This memo records a search among 12 crystals that contain tellurium for a band gap of 3.47 eV within 0.10 eV, calculating one candidate at a time with PBE0 in VASP. Before these calculations, all structures had been relaxed with PBEsol.

The table below gives the mean atomic mass of every candidate, which is known beforehand.

| candidate | structure | mean atomic mass (u) |
|---|---|---|
| Sc2GeTe4 | Cccm | 96.13 |
| Ru4Te5Se3 | R3 | 106.60 |
| Ge2TeSe | R3m | 87.96 |
| Zn3CdTe4 | P-43m | 102.37 |
| RbK3Na4Te4 | P-43m | 67.09 |
| CdHgTeSe | P3m1 | 129.89 |
| K4TeO5 | P-1 | 36.40 |
| Sc2GeTe4 | Cmme | 96.13 |
| Zn3CdHg2Te3Se3 | P31m | 110.79 |
| HgCdTe2 | R3m | 142.05 |
| Mg4Te2SeS | Amm2 | 57.93 |
| In2Te5 | I4/m | 123.95 |

Earlier results for crystals that contain tellurium show that a higher mean atomic mass mostly goes with a smaller band gap. This guides the choice among crystals that contain tellurium.

Candidate 1: CdHgTeSe. Result: 1.13 eV.

Since the value falls short of the target, RbK3Na4Te4 is chosen next for its lower mean atomic mass of 67.09 u. Result: 3.54 eV.

This is the crystal sought, and the search ends.